### On the biaxial strain in the (10-10) plane required for a specified volume per atom in ZnO (wurtzite)

The aim is to determine the biaxial strain in the (10-10) plane at which the volume per atom of ZnO (wurtzite) reaches 11.23 Å³ to within 0.01 Å³. The question is addressed through calculations with LDA in CP2K. Runs were possible at -3, -2, -1 and 0 % only, and the discussion below is confined to these settings.

At −2 %, the initial calculation yields a value of 11.33 Å³. At −3 %, the calculation gives 11.23 Å³. This setting was selected because the preceding value was too high and because stretching a crystal usually gives it more volume. This lies within the tolerance, and the search therefore ends after two runs.